I looked for the shear strain between [100] and [001] at which TaAlRu2 (P4/mmm) has a Fermi velocity of 4.982 ×10⁵ m/s, within 0.010 ×10⁵ m/s. The runs used LDA in VASP. Keep in mind that the settings are limited to 0, +1.8, +3.6 and +5.4 %.

The starting point was 0 %, which gave 5.088 ×10⁵ m/s. The value from the first run was too high, and that run already used an extreme setting. So the search can only go one way. +1.8 % comes next and gives 5.063 ×10⁵ m/s. The step helped but fell short. So I went further, to +3.6 %. That gave 4.984 ×10⁵ m/s. This lies within the tolerance of the target. The search took three runs.

Here are all the runs, in the order I made them.

```json
[
  {"strain (%)": 0, "mean Fermi velocity (×10⁵ m/s)": 5.088},
  {"strain (%)": 1.8, "mean Fermi velocity (×10⁵ m/s)": 5.063},
  {"strain (%)": 3.6, "mean Fermi velocity (×10⁵ m/s)": 4.984}
]
```